Screening crystals of space group Pm by effective electron mass

In this exercise, the effective electron mass of 13 crystals of space group Pm is calculated one candidate at a time, using PBE in Quantum ESPRESSO 7.5, until one comes within 0.020 mₑ of 0.537 mₑ. From previous calculations we already know the minimum direct gap of each candidate. These values are collected in the following table.

| candidate | minimum direct gap (eV) |
|---|---|
| Hg5PbS6 | 0.5 |
| YScAl2N4 | 2.6 |
| AlGa2TlP4 | 0.7 |
| Ga3InN4 | 0.8 |
| Ga3AlN4 | 2.2 |
| Mg2ZnCdSe4 | 1.5 |
| Li2H2SO | 3.5 |
| ZrGe3O8 | 3.3 |
| SiGe3Sn2N8 | 1.2 |
| Al2AsP | 1.4 |
| La2YAlO6 | 3.5 |
| ScGa3In4N8 | 0.5 |
| AlIn5P6 | 0.7 |

For crystals of space group Pm, previous calculations suggest that the minimum direct gap and the effective electron mass tend to rise together. We choose the next candidate on that basis.

For Mg2ZnCdSe4, the first candidate, the calculated effective electron mass is 0.143 mₑ. To bring the value up, we pick a crystal with a larger minimum direct gap: Li2H2SO, at 3.5 eV. This gives 0.529 mₑ. As this falls within the tolerance, the search ends with this crystal, after two runs in total.